The question was at which share of Br replaced by I the mean nearest-neighbour distance of LiBr (rock salt) would be 2.952 Å, with a tolerance of 0.010 Å. It was answered by runs with PBE in SIESTA. At no setting other than 0, 25, 50, 75 and 100 % was a run possible.

The run at 25 % came first and gave 2.826 Å. Because the value was too low and the direction of change was not yet known, 50 % was tried next, with a result of 2.879 Å. The straight line through the two most recent results crossed the target near 84 %. At 75 %, the nearest available setting, the result was 2.950 Å. The result lay within the tolerance around the target of 2.952 Å, so no further run was made.